# Sr2Cu3Br2O4 (I4/mmm): setting the uniaxial stress with the strain along [001] under uniaxial stress

We want to find the strain along [001] under uniaxial stress at which Sr2Cu3Br2O4 (I4/mmm) has a uniaxial stress of −0.203 GPa, give or take 0.040 GPa. To find it, we run PBEsol calculations in VASP. The available settings are limited to -1, -0.5, +0.5 and +1 %.

We start at −1 % and get −0.403 GPa. Our current value is too low, and more stretching needs more tensile stress. The search therefore moves to +0.5 %, which gives 0.188 GPa. A straight line through the last two runs reaches the target at about −0.49 %. The nearest setting available is −0.5 %, which gives −0.201 GPa. That is within the tolerance, so the search ends here.